A crystal with a set band gap, sought among crystals of four elements

Which of 11 crystals of four elements has a band gap of 2.587 eV, to within 0.100 eV? To answer this, the band gap is calculated for one candidate at a time, with B3LYP in VASP. All structures had first been relaxed with PBE, and the calculations were then done on them. The candidates, with their known mean atomic mass, are listed in the following table.

| candidate | structure | mean atomic mass (u) |
|---|---|---|
| Mg6BiSbAs2 | Fmm2 | 62.6 |
| Ba2TiSnO6 | P4/mmm | 53.7 |
| MgSi2GeO6 | R3 | 24.9 |
| ScInCu2O4 | P2/m | 43.9 |
| Sr2TiSnO6 | Fm-3m | 43.8 |
| ZnCdTeSe | Pmm2 | 96.1 |
| La4Se3S2O2 | Amm2 | 80.8 |
| Zn2GeSnO6 | R3 | 41.8 |
| ScInCu2O4 | P-3m1 | 43.9 |
| Cs2MnNiI6 | P-3m1 | 114.1 |
| RbTl5BrCl5 | Pmmm | 113.7 |

For crystals of four elements, previous results indicate that the band gap is mostly smaller where the mean atomic mass is higher. The search makes use of this when choosing the next crystal.

The search begins with RbTl5BrCl5, for which the calculation gives 3.873 eV.

That is too high, so the next candidate is a crystal with a higher mean atomic mass: Cs2MnNiI6, whose mean atomic mass is 114.1 u. It gives 2.575 eV.

This is the crystal that was sought, so the search stops after two runs.